**Candidate search for a specified effective electron mass among crystals of three elements**

Among 11 crystals of three elements, a crystal with an effective electron mass of 0.167 mₑ, within 0.020 mₑ, was sought. Candidates were calculated one after another using AK13 in VASP. These calculations started from structures that had already been relaxed with r2SCAN. Values of minimum direct gap for each candidate, taken from earlier calculations, were as follows.

```
candidate     structure  minimum direct gap (eV)
TiIrSb     half-Heusler                     1.86
In2AsP            I-42d                     1.12
CdPbO3              R-3                     0.69
Ca2ZnO3           P-3m1                     4.54
ZrIrSb     half-Heusler                     2.02
HfIrSb     half-Heusler                     1.28
CsBe4P3          P4/mmm                     1.35
NbRuP      half-Heusler                     1.71
NbRuBi     half-Heusler                     1.58
ScPO4              Cmmm                     2.20
CsCd4P3          P4/mmm                     1.10
```

Candidates were picked using a trend seen in earlier results for crystals of three elements, where those with a larger minimum direct gap mostly showed a larger effective electron mass. The search began with TiIrSb, whose effective electron mass came out as 0.694 mₑ. Being too high, the value called for a crystal with a smaller minimum direct gap. CdPbO3, at 0.69 eV, was chosen and gave 0.171 mₑ. With a result within the tolerance around the target of 0.167 mₑ, this crystal was taken as the match after two runs.